The lattice parameter a of FeNi3 (Cu3Au type) as a function of share of Ni replaced by Pt

The aim here is to find the share of Ni replaced by Pt at which the lattice parameter a of FeNi3 (Cu3Au type) reaches 3.536 Å, within 0.010 Å. The calculations use EAM in LAMMPS 22 Jul 2025. Calculations were possible only at 0, 33.3, 83.3 and 100 %.

We start at 33.3 %, which gives 3.592 Å.

The value is above the target. With only one run we cannot tell which direction helps, so we try 100 % as well, which gives 3.819 Å.

The last step went the wrong way, so we go to the other side, to 0 %. It gives 3.541 Å.

With this result inside the tolerance, we can stop the search.